**Screening point defects in crystals that contain carbon for a target defect formation energy**

My aim is a crystal among 12 point defects in crystals that contain carbon with a defect formation energy of 4.0 eV, give or take 0.2 eV. I run MACE-MPA-0 calculations in MACE for one candidate after another. The table below gives the outward shift of the neighbours of each candidate, as known from earlier calculations.

| candidate | crystal structure | defect | mean outward shift of neighbours (Å) |
|---|---|---|---|
| Si4GeC | P3m1 | Si vacancy (site 4 of 4), cell of 23 atoms | -0.25 |
| TiTaNbC3 | Cm | Ta-on-Ti antisite, +0.75% biaxial strain in the (10-10) plane, cell of 24 atoms | 0.01 |
| SiC | I-4m2 | Si-on-C antisite, −1.2% biaxial strain in the (001) plane, cell of 32 atoms | 0.28 |
| TiSi2C3 | I-4m2 | Ti vacancy, cell of 53 atoms | 0.33 |
| Ta6CN2 | P-31m | Ta vacancy, cell of 26 atoms | 0.05 |
| Ti4Al2WC3 | R3m | Ti vacancy (site 4 of 4), cell of 39 atoms | 0.05 |
| Hf4C3N | Pm-3m | C vacancy, cell of 31 atoms | 0.08 |
| TiSiC2 | P3m1 | C vacancy (site 3 of 6), cell of 35 atoms | 0.30 |
| V3Al2WC2 | P3m1 | W-on-Al antisite (next to 6 Al and 6 V), cell of 32 atoms | -0.01 |
| Ti5P4C | R-3m | P vacancy (site 1 of 2), cell of 29 atoms | 0.09 |
| MoSiC2 | P-4m2 | Si vacancy, cell of 31 atoms | 0.35 |
| Nb4P3C | P3m1 | Nb vacancy (site 6 of 8), cell of 47 atoms | -0.21 |

To choose the next candidate, I relied on earlier results for point defects in crystals that contain carbon: in these, a larger outward shift of the neighbours mostly comes with a higher defect formation energy. The first calculation, for the Ti vacancy in TiSi2C3, gives 4.9 eV. Since the result is too high, I moved to the Si-on-C antisite in SiC, whose outward shift of the neighbours is smaller at 0.28 Å. The result is 3.9 eV. This is the crystal I was looking for, so the search ends after two runs.